One candidate at a time, rev-vdW-DF2 calculations in VASP 6.6.1 are used to find which of 10 crystals that contain molybdenum reaches a formation energy of −0.43 eV/atom, to within 0.03 eV/atom.

The mean atomic mass, already known, is listed for each candidate:

```
candidate	structure	mean atomic mass (u)
ReMoSe4	Cm	100
MoSnTe2S2	P3m1	89
NbMoSe2S2	P-6m2	68
MoBiI	P-6m2	144
TiMoSnS6	Cm	51
TiNb2MoSe8	Pmm2	80
WMo2Te6	P3m1	127
ReMo3S8	Pmm2	61
Mo4TeSe5S2	P3m1	81
NbMo2Te4Se2	P3m1	106
```

The selection was guided by earlier results for crystals that contain molybdenum, according to which those with a higher mean atomic mass mostly have a higher formation energy.

Starting with ReMo3S8, a formation energy of −0.88 eV/atom is obtained.

Since the result is too low, ReMoSe4 follows, its mean atomic mass being higher at 100 u. It gives −0.40 eV/atom.

This result meets the target of −0.43 eV/atom, so the crystal sought has been found, after two runs.